Target for this search: a maximum zone-centre phonon frequency without LO shift of 604.33 cm⁻¹, within 10.00 cm⁻¹, among 11 crystals of space group P-4m2. Candidates are calculated in turn with PET-OMat-S in UPET. Earlier calculations already provide mean nearest-neighbour distance for all candidates, summarised in this table.

| candidate | mean nearest-neighbour distance (Å) |
|---|---|
| Si14GePb | 2.3906 |
| Fe3Co3Pb2C2 | 2.1102 |
| TiCo8Mo3 | 2.4590 |
| Ta2MoSiO8 | 1.9929 |
| GePb2C | 2.4910 |
| Ca2ScMnBi4 | 3.1279 |
| Y2FeRuSi2 | 2.5726 |
| CrAl2FeGe2 | 2.5325 |
| Nb4Pd3P8 | 2.5141 |
| LiLa2NiSb4 | 2.9254 |
| Sc2Pd3Ru3C2 | 2.2276 |

Guiding the choice is a rule from earlier results for crystals of space group P-4m2: as mean nearest-neighbour distance rises, maximum zone-centre phonon frequency without LO shift mostly falls.

1. The first candidate is Fe3Co3Pb2C2, with a maximum zone-centre phonon frequency without LO shift of 647.10 cm⁻¹.
2. Since the result is too high, Si14GePb is chosen next for its larger mean nearest-neighbour distance of 2.3906 Å, and it gives 481.43 cm⁻¹.
3. Joining the last two results by a straight line gives a mean nearest-neighbour distance of about 2.1826 Å. Sc2Pd3Ru3C2, with 2.2276 Å, is nearest among those left and yields 598.56 cm⁻¹.

That matches 604.33 cm⁻¹ closely enough, so the search stops after three runs.